Question: which of 13 crystals of space group C2 that contain nitrogen has a Young's modulus of 109 GPa, within 10 GPa? We calculate the Young's modulus with PET-OMat-S in UPET, one candidate at a time.

Known formation energies of the candidates, from earlier calculations:

```
candidate    formation energy (eV/atom)
Ta3Nb3C5N                         −0.34
MgZn3C4N8                         −0.27
Sc3B5N8                           −1.14
TaNb2CN2                          −0.91
Mg3Zn3Ga4N8                       −0.29
Ta2Nb4CN2                         −0.77
YScIn2N4                          −0.77
Ta3Nb3PN5                         −0.93
Sc3Al2InN6                        −1.25
Ga2In4As5N                        −0.15
Al2In5N7                          −0.36
Ta3Nb3C4N2                        −0.51
Ta3Nb3C2N4                        −0.84
```

The choice is guided by earlier results for crystals of space group C2 that contain nitrogen, in which a higher formation energy mostly meant a lower Young's modulus. First candidate: Ta3Nb3C2N4. Its Young's modulus comes out at 398 GPa. Since that is too high, we pick a crystal with a higher formation energy, namely Ga2In4As5N at −0.15 eV/atom. It gives 76 GPa. A straight line through the last two results puts the target at a formation energy of about −0.22 eV/atom. Of the candidates left, MgZn3C4N8 comes nearest, at −0.27 eV/atom, and gives 55 GPa. MgZn3C4N8 went the wrong way, against the rule of thumb. The formation energy does not decide everything. We continue. Since that is too low, we pick a crystal with a lower formation energy, namely Al2In5N7 at −0.36 eV/atom. It gives 177 GPa. The last two results, on a straight line, point to a formation energy of about −0.31 eV/atom. Mg3Zn3Ga4N8 is closest with −0.29 eV/atom and gives 110 GPa. So this is the crystal we were looking for.